Share of Zn replaced by Cu required for a target shear modulus in ZnO (rock salt)

At which share of Zn replaced by Cu does the shear modulus of ZnO (rock salt) reach 60 GPa, within 1 GPa? Calculations with SevenNet-l3i5 in SevenNet answer this. Runs are available only at 0, 25, 50, 75 and 100 %.

The run at 100 % comes first and gives 36 GPa. Run one, at the end of the available range, fell short of the target. This left settings on a single side only. The next choice was 50 %, with a result of 53 GPa.

A linear estimate points to roughly 29 %, so the next run is at the nearest setting, 25 %. It gives 54 GPa. The change was in the right direction but too small. Going further, to 0 %, gives 60 GPa. This lies within the tolerance of the target, so the search ends.